Among 10 germanium-doped crystals, we look for a substitution energy of 0.4 eV, within 0.1 eV. Calculations with PET-OMAD-S in UPET handle one candidate at a time.

The change in volume per atom of every candidate is known from previous calculations. Here they are.

| candidate | crystal structure | defect | change in volume (%) |
|---|---|---|---|
| TiAl10Mo | R-3 | Ge-doped, cell of 48 atoms | 0.02 |
| W2MoSi6 | Fmmm | Ge-doped, cell of 27 atoms | 0.62 |
| NiPt4Mo2Si5 | Pm | Ge-doped, cell of 24 atoms | 0.59 |
| GaAs | zinc blende | Ge-doped, cell of 32 atoms | 0.25 |
| GaSb | wurtzite | Ge-doped, cell of 36 atoms | 0.26 |
| Li6Tl5Cd | P3m1 | Ge-doped, cell of 36 atoms | -1.23 |
| TiAl4Cu | I4/mmm | Ge-doped, cell of 24 atoms | -0.55 |
| In4AsP3 | P-43m | Ge-doped, cell of 32 atoms | 0.80 |
| GaCuSe2 | I-42d | Ge-doped, cell of 32 atoms | 0.80 |
| Nb5Si3 | P6_3/mcm | Ge-doped, cell of 32 atoms | 0.30 |

Past calculations on germanium-doped crystals point to a trend. A larger change in volume per atom mostly comes with a higher substitution energy. This guides the choice of candidates.

First up is Ge-doped TiAl4Cu, with a result of -0.7 eV. The result falls short. We turn to a crystal with a larger change in volume per atom: Ge-doped NiPt4Mo2Si5, at 0.59 %. Its result is 0.5 eV. It lies within the tolerance, so this is the crystal that was sought. The search took two runs.